The task is set for Co (hcp). At which share of Co replaced by Au does its lattice parameter c come to 4.069 Å, within 0.003 Å? Calculations with MACE-MPA-0 in MACE 0.3.16 are used to answer this. No settings other than 0, 2.78, 4.17 and 6.25 % can be used for the runs.

At 2.78 %, a first value of 4.053 Å is obtained. The value is too low. Which way to go cannot be told from one run. A second run at 6.25 % gives 4.089 Å. By a linear estimate, about 4.3 % is needed. This is rounded to 4.17 %. There, 4.069 Å is obtained. This is within the tolerance, and the search ends.